Picking out one of the crystals of three elements with a given effective hole mass

The task is to find, among 15 crystals of three elements, a crystal with an effective hole mass of 0.70 mₑ, to within 0.05 mₑ, calculating one candidate at a time with LDA in VASP. Earlier calculations provide the band gap for all of the candidates, collected in this table:

```
candidate,structure,band gap (eV)
Si4GeC5,I-4m2,1.326
Al5InN6,R3,3.106
ScTaO4,I-4m2,2.632
ZrGeO4,Pmmn,1.290
Cd6SeS5,P3m1,0.630
FeRuS4,P2/m,0.731
Si2SeS3,P-3m1,0.843
Al5AsP4,R3m,1.161
Al2GaN3,I4/mmm,2.624
MgZrN2,P3m1,2.209
Ca2GeO4,I4/mmm,3.391
In6AsP5,P-4m2,0.403
MgSiAs2,Pna2_1,1.328
Al2GaAs3,Imm2,1.302
LiAsI4,C2/m,1.306
```

So, going by earlier results for crystals of three elements, a larger band gap mostly means a larger effective hole mass, and that is how the candidate is chosen.

First up is Si4GeC5, which gives 0.47 mₑ. The value is too low. The next choice is therefore MgZrN2, which has a larger band gap of 2.209 eV, and its result is 0.56 mₑ. Since that is too low, Al2GaN3, with a larger band gap of 2.624 eV, is next. Result: 0.73 mₑ. So the search stops here, since this crystal is the one we were after, found after three runs.